Among 15 crystals of four elements, we look for one that reaches a minimum direct gap of 4.8 eV, within 0.2 eV, calculating each candidate with HSE06@PBE in GPAW. Before these calculations, the crystal structures were relaxed with LDA.

Each candidate comes with a known mean atomic mass, as listed below:

```
candidate    structure  mean atomic mass (u)
Al2GaInN4        P-42m                  36.8
Zn4CdSnO6           R3                  49.1
RbKSn2O3          R-3m                  58.6
BaCaZr2O6           Pm                  45.6
K5AuSbP         P6_3mc                  68.1
BaCdPF          P4/nmm                  74.9
Zn3BeCd4Se8         Pm                  80.4
K2WSnF12          Cmmm                  38.0
Na2H2SO             Pm                  16.0
CaPt3PbO8          R3m                  73.9
RbKPb2O3          R-3m                  83.9
BaSrZr2O6         Amm2                  50.3
SiGeN2O             Cm                  28.9
TaPb2BiO6        Fm-3m                  90.0
PdPtSe2S2       P2_1/c                  87.3
```

The choice follows a trend from earlier results for crystals of four elements: those with a higher mean atomic mass mostly have a smaller minimum direct gap.

We begin with Al2GaInN4 and obtain 3.3 eV.

This is too low, so the next candidate has a lower mean atomic mass: Na2H2SO, with 16.0 u. It gives 4.7 eV.

That matches the target of 4.8 eV, and the search stops after two runs.